### Tuning the thickness of a film with (001) faces to reach a chosen surface energy for HfC (rock salt)

For HfC (rock salt), the question was which thickness of a film with (001) faces would bring the surface energy to 2.091 J/m², within 0.006 J/m². Runs with PBEsol in VASP were made to settle it. Runs could be carried out only at 4.6, 9.2, 13.8 and 18.4 Å, so the search was restricted to these settings.

At 18.4 Å, the first calculation gave 1.967 J/m². With the first run at the end of the available range and its result too low, every remaining candidate lay on one side. We took 9.2 Å next and obtained 1.998 J/m².

The last step went the right way but not far enough, so the next run was made further on, at 4.6 Å. It gave 2.094 J/m². The result was close enough to 2.091 J/m², within the tolerance, and the search stopped here.